Among 10 crystals of space group Pmn2_1, we look for a maximum zone-centre phonon frequency without LO shift of 509.7 cm⁻¹ within 20.0 cm⁻¹, calculating one candidate after another with PBEsol in VASP 6.6.1.

Below is the mean nearest-neighbour distance of each candidate, as obtained in earlier calculations.

<table>
<tr><th>candidate</th><th>mean nearest-neighbour distance (Å)</th></tr>
<tr><td>FeNiSi2</td><td>2.2627</td></tr>
<tr><td>CdSeO4</td><td>1.7624</td></tr>
<tr><td>In2SeS</td><td>2.5809</td></tr>
<tr><td>LiCuI2</td><td>2.6166</td></tr>
<tr><td>Mg2SeS</td><td>2.4764</td></tr>
<tr><td>LiCuCl2</td><td>2.3009</td></tr>
<tr><td>LiCuBr2</td><td>2.4417</td></tr>
<tr><td>InAlN2</td><td>1.9480</td></tr>
<tr><td>FeAsI</td><td>2.4062</td></tr>
<tr><td>SiCN2</td><td>1.5326</td></tr>
</table>

Among crystals of space group Pmn2_1, a larger mean nearest-neighbour distance has mostly gone with a lower maximum zone-centre phonon frequency without LO shift in earlier results, and the search uses this as a guide.

We begin with In2SeS, which gives 291.4 cm⁻¹. Too low. The next choice is LiCuCl2, whose mean nearest-neighbour distance of 2.3009 Å is smaller, and its result is 372.4 cm⁻¹. A linear estimate from the last two results gives a mean nearest-neighbour distance of about 1.8263 Å. The closest remaining candidate is CdSeO4, at 1.7624 Å, which yields 857.9 cm⁻¹. The straight line through the last two results reaches the target at a mean nearest-neighbour distance of about 2.1486 Å. Next is FeNiSi2, whose mean nearest-neighbour distance of 2.2627 Å is nearest, and the result is 497.0 cm⁻¹. With this, the crystal that was looked for is found.